Screening sheets that contain molybdenum by ionisation energy

Using VASP at the r2SCAN level, we looked for a crystal among 10 sheets that contain molybdenum whose ionisation energy is 5.560 eV, within 0.060 eV, one calculation at a time. Relaxation of the structures had been done with PBE+D3(BJ) ahead of these runs.

The band gap of each candidate is already known from earlier calculations:

| candidate | form | band gap (eV) |
|---|---|---|
| WMoSe4 | 3 layers | 1.08 |
| Mo2SeS3 | 2 layers | 1.35 |
| WMoTeSe3 | 2 layers | 1.00 |
| WMoO4 | 2 layers | 1.05 |
| MoS2 | turned 180°, S over a hollow | 1.36 |
| WMoSe2S2 | single layer | 1.80 |
| MoSeS | single layer | 1.78 |
| MoSe2 | 5 layers | 0.93 |
| WMo3S8 | single layer | 1.91 |
| CdMoTeO6 | 2 layers | 3.40 |

Going by earlier results for sheets that contain molybdenum, candidates with a larger band gap should mostly have a higher ionisation energy, so the choice is made on that basis.

We began with WMoSe4, which gives 5.099 eV. Since the value falls short, we chose MoS2, with a larger band gap of 1.36 eV, and obtained 5.594 eV. This is the crystal sought, so the search ends here.